What share of Te replaced by Se puts the volume per atom of GeTe (R3m) at 24.9 Å³? Within 0.2 Å³ is good enough. We try settings one by one with PBEsol in the unnamed code. Runs are possible at 0, 25, 50, 75 and 100 %. That's the full list.

We start at 100 %. That gives 21.8 Å³.
Too low at the extreme setting. So we can drop that end and look only the other way. 75 % is next. The result is 23.1 Å³.
Put a straight line through those two points. The target sits at roughly 40 %. We run 50 %, the nearest setting, and get 24.3 Å³.
We're closer, but not there yet. Keep going, to 0 %. That gives 26.2 Å³.
Draw a straight line through the last two runs. It hits the target at about 34 %. The nearest setting we can use is 25 %. There we get 25.3 Å³.
No setting hits the target. 24.9 Å³ falls between the results of 25 % and 50 %, which are neighbours. Both miss the tolerance. 25 % comes closest, at 25.3 Å³. Drawing a line between them, we would hit the target near 35 %.